# Step by step: reaching a chosen band gap in MgC2 (I4/mmm) by changing the thickness of a film with (001) faces

At which thickness of a film with (001) faces does the band gap of MgC2 (I4/mmm) reach 1.99 eV, within 0.03 eV? We answer this with calculations using LDA in GPAW. Before these calculations, the crystal structures had been relaxed with a different method, r2SCAN. Runs are available at 8.4, 11.2, 14.1 and 16.9 Å and at no other settings.

To begin, we try 16.9 Å. The result is 1.87 eV. The value from the first run, made at the end of the range, is too low. The remaining settings all lie on one side, so 14.1 Å comes next. It yields 1.99 eV. This lies within the tolerance, so we are done.